**Identification of a crystal with a specified band gap among crystals of space group I-42m**

This search concerns 13 crystals of space group I-42m, of which one with a band gap within 0.10 eV of 2.48 eV is to be found. Each candidate is evaluated separately in VASP with HSE06. The geometries were taken from an earlier relaxation with PBEsol. The mean atomic mass of each candidate is already known and is listed below.

| candidate | mean atomic mass (u) |
|---|---|
| In4SbAs3 | 100.73 |
| Al4SbAs2P | 51.31 |
| CdAg2SnSe4 | 95.34 |
| ScAl2BiO6 | 40.39 |
| CdCu2GeSe4 | 78.50 |
| GaIn3Te4 | 115.57 |
| MgZn2CdO4 | 41.43 |
| LiGa2CuS4 | 42.27 |
| Ga4SbAs3 | 78.18 |
| Al4SbAs3 | 56.81 |
| Mg2SiSnN4 | 31.43 |
| Ag2HgSnSe4 | 106.37 |
| CoCu2PbSe4 | 88.64 |

Earlier results for crystals of space group I-42m show that those with a higher mean atomic mass mostly have a smaller band gap. This is used to guide the choice of candidates. The search begins with CoCu2PbSe4, giving 0.00 eV. As the last result is too low, Mg2SiSnN4, with a lower mean atomic mass (31.43 u), was calculated next and gave 2.67 eV. A straight line through the last two results put the target at a mean atomic mass of about 35.50 u. Of the remaining candidates, ScAl2BiO6 came nearest (40.39 u) and gave 3.76 eV. The result for ScAl2BiO6 moved away from the target, contrary to the rule of thumb, so the mean atomic mass is evidently not the only factor. The search continues. As the last result is too high, CdCu2GeSe4, with a higher mean atomic mass (78.50 u), was calculated next and gave 0.83 eV. Joining the last two results by a straight line, the target corresponds to a mean atomic mass of approximately 57.04 u. The calculation for Al4SbAs3, the nearest remaining candidate at 56.81 u, gave 1.80 eV. A linear estimate from the last two points places the target near a mean atomic mass of 41.60 u. The closest remaining candidate is MgZn2CdO4, at 41.43 u, which yielded 2.47 eV. With this result inside the tolerance, the search among the crystals was concluded after six runs.